The aim was to find which of 11 films with (11-20) faces had an ionisation energy of 8.48 eV, within 0.04 eV. The ionisation energy was calculated for one candidate at a time with LDA in GPAW 26.7.0. Relaxation of the structures had been done with PBE, ahead of the calculations listed here.

The candidates, with their band gap from earlier calculations, were as follows.

| candidate | crystal structure | film | band gap (eV) |
|---|---|---|---|
| GaInAsN(11-20) | P3m1 | 3.8 Å | 1.61 |
| B3SbP2(11-20) | P3m1 | 6.8 Å | 0.24 |
| In2SbAs(11-20) | P3m1 | 9.1 Å | 0.79 |
| Cd2AsCl(11-20) | P3m1 | 9.0 Å | 0.65 |
| NaInF4(11-20) | R-3m | 7.8 Å | 3.92 |
| AlGaAsN(11-20) | P3m1 | 7.1 Å | 0.85 |
| SiGe4Sn(11-20) | P3m1 | 8.3 Å, H-capped | 0.83 |
| CdHgSeS(11-20) | R3m | 8.6 Å | 0.90 |
| GaAlN2(11-20) | P3m1 | 7.9 Å | 2.05 |
| In6BiSb3As2(11-20) | – | 7 Å, As at the surface | 0.33 |
| AlInP2(11-20) | R3m | 10.1 Å | 1.10 |

For films with (11-20) faces, a larger band gap had mostly gone with a higher ionisation energy in earlier results, and this was used to decide which candidate to try. AlGaAsN(11-20) came first and gave an ionisation energy of 5.03 eV. Since the value fell short of the target, NaInF4(11-20), with its larger band gap of 3.92 eV, was taken next, giving 8.46 eV. This crystal met the target within the tolerance, so the search ended here.